Dependence of the density of Ba2ZrNbO6 (P4/mmm) on strain along [100] under uniaxial stress

The question is at which strain along [100] under uniaxial stress the density of Ba2ZrNbO6 (P4/mmm) reaches 6.26 g/cm³, within 0.01 g/cm³. Calculations with PBE in the unnamed plane-wave code answer it. Calculations are available only at -2, -1, 0, +1 and +2 %, so the answer must be chosen from these settings.

A first calculation at 0 % yields 6.33 g/cm³. Because stretching a crystal usually lowers its density, a value that is too high calls for a move to +2 %. That setting gives 6.26 g/cm³. This meets the target of 6.26 g/cm³ within the tolerance, and no further runs are needed.